### Finding the biaxial strain in the (001) plane that gives RbHgF3 (cubic perovskite) a chosen minimum direct gap

The question: at which biaxial strain in the (001) plane does the minimum direct gap of RbHgF3 (cubic perovskite) reach 4.740 eV, within 0.020 eV? Calculations with HSE06@PBE in GPAW answer it. Before these calculations, all structures had been relaxed with PBE. Only the settings 0, +1, +2 and +3 % are open to us.

First run: at 0 %, the result is 4.956 eV.

The first run used an extreme setting. Its value is too high. Only settings on one side remain. The next run uses +2 %. It gives 4.747 eV. This meets the target within the tolerance. The search took two runs.